Which of the crystals that contain sulfur has the desired band gap?

The task is to find, among 13 crystals that contain sulfur, a crystal with a band gap of 0.860 eV, give or take 0.050 eV. Calculations with PBE+D3(BJ), carried out in Quantum ESPRESSO, are made for one candidate after another. It should be kept in mind that the geometries come from a prior relaxation with PBE.

The mean atomic mass is already known for every candidate, and the table below lists it.

```
candidate  structure  mean atomic mass (u)
CuHgSBr         Pmma                    94
GeS2           I-42d                    46
Hg2SeS          P3m1                   128
Cd4TeSeS2         Pm                    90
CdCu3SeS3       Amm2                    60
Hg4TeSe2S       P3m1                   140
CdZnS2           R3m                    60
NaS            P-62m                    28
Zn7Se5S2         R3m                    65
TlBiSeS       P4/mmm                   131
CuSeS         Pmn2_1                    58
Hg3TeSeS        P3m1                   140
CdHgS2         P-4m2                    94
```

In earlier results for crystals that contain sulfur, a higher mean atomic mass has mostly been accompanied by a smaller band gap. We use this trend to decide which of the candidates to examine.

The search begins with CuSeS, which yields 0.000 eV.

Since the value lies below the target, we turn to a crystal with a lower mean atomic mass, namely NaS with 28 u, and obtain 0.855 eV.

With that, the search is over, since this crystal matches the target within the tolerance after two runs.